Finding the biaxial strain in the (0001) plane at which HfSnO4 (P-3m1) reaches a target mean nearest-neighbour distance

In this exercise, we look for the biaxial strain in the (0001) plane at which HfSnO4 (P-3m1) has a mean nearest-neighbour distance of 2.0983 Å, to within 0.0020 Å. The calculations use PBE+D3(BJ) in VASP. Keep in mind that runs exist for -2, -1, 0, +1 and +2 % only.

At 0 %, the first calculation gives 2.1080 Å.
At this point the result is too high, and stretching a crystal usually moves its atoms apart. The search therefore continues with -1 %, which yields 2.0987 Å.
This is within the tolerance, so the search ends here.